## Finding the biaxial strain in the (100) plane that gives SiGeSn (Imm2) a chosen volume per atom

Calculations with PBE in CP2K are used to find out at which biaxial strain in the (100) plane the volume per atom of SiGeSn (Imm2) equals 27.10 Å³, within 0.06 Å³. Only the following settings are available for runs: -1.6, -0.8, 0, +0.8 and +1.6 %.

Starting at 0 %, we find 26.47 Å³. Because stretching a crystal usually gives it more volume, a result that is too low points toward +1.6 %. Running at +1.6 %, we obtain 27.08 Å³. This result is close enough to the target of 27.10 Å³, and we stop here after two runs.